The aim is to find the strain along [001] under uniaxial stress at which the electron–phonon coupling constant of TiN (rock salt) reaches 0.808, within 0.007. Calculations with PBEsol in the unnamed plane-wave code are used to answer this. Calculations are available only at 0, +1.2, +2.4 and +3.6 %, so the question can be answered only for these settings.

At +2.4 %, the initial calculation yields 0.738. Because the value falls short of the target and one run gives no direction, the next calculation is made at 0 %, with the result 0.672. The last step went the wrong way, so the next run is made on the other side, at +3.6 %. The result is 0.812. At +3.6 %, the result of 0.812 lies within the tolerance, so the search is complete after three runs. Between the runs, interpolation gives about +3.54 % as the setting for exactly 0.808.